Find which of 8 crystals of three elements has a volume per atom within 0.300 Å³ of 15.037 Å³. Each candidate is calculated in turn, using WC in SIESTA. For every candidate the mean atomic mass is known in advance:

| candidate | structure | mean atomic mass (u) |
|---|---|---|
| NaCuSe | P4/nmm | 55 |
| AlCuO2 | R-3m | 31 |
| Pb4SeS3 | Pm-3m | 125 |
| ZrTi3N4 | C2/m | 36 |
| Mg3ZnO4 | R-3m | 25 |
| LaH2F | P6/mmm | 40 |
| Li2PbO2 | C2/c | 51 |
| LiAlO2 | P4_12_12 | 16 |

Among crystals of three elements, a higher mean atomic mass has mostly gone with a larger volume per atom in earlier results, and we use this to choose.

1. Candidate 1 is Pb4SeS3, with a volume per atom of 26.967 Å³.
2. Too high. We therefore take Li2PbO2, whose mean atomic mass is lower (51 u), and obtain 14.627 Å³.
3. Linearly, the target corresponds to a mean atomic mass of about 53 u. Among the remaining crystals, NaCuSe, with 55 u, is nearest. It gives 18.543 Å³.

Conclusion: the search, which took three runs, did not turn up a suitable crystal. By the guiding rule and the values obtained, the mean atomic mass ought to lie between 51 u and 55 u. No untried candidate is in that range. The result nearest to it came from Li2PbO2, at 14.627 Å³.